The question here is which of 9 crystals of space group P-42m that contain phosphorus has a formation energy of −0.155 eV/atom, to within 0.020 eV/atom. I calculated the formation energy of the candidates one after another with PBEsol, using GPAW 26.7.0. The mean atomic mass of each candidate is already known and is listed in the table below.

```
candidate    mean atomic mass (u)
MgCd2Cu3P4                   56.4
In4AsPN2                     74.1
Al2GaInP4                    45.3
Mg3Cd3P4                     53.4
SrLiAlIn2P4                  52.8
SrLiAl2InP4                  43.0
Zn5CdP4                      56.3
Mg2CdCu3P4                   47.6
In4AsP2N                     76.3
```

I chose candidates using a trend seen in earlier results for crystals of space group P-42m that contain phosphorus: those with a higher mean atomic mass mostly also have a higher formation energy.

1. I began with Al2GaInP4 and found a formation energy of −0.429 eV/atom.
2. The value falls short of the target. I therefore chose a candidate with a higher mean atomic mass, namely Zn5CdP4 (56.3 u), and obtained 0.048 eV/atom.
3. A straight line through the last two results puts the target at a mean atomic mass of about 51.6 u. Of the remaining candidates, SrLiAlIn2P4 comes closest, at 52.8 u, and it gave −0.456 eV/atom.
4. The result lies below the target, which calls for a higher mean atomic mass. I took Mg3Cd3P4, at 53.4 u, and its calculation gave −0.168 eV/atom.

This matches the target of −0.155 eV/atom within the tolerance, so the search ended here after four runs.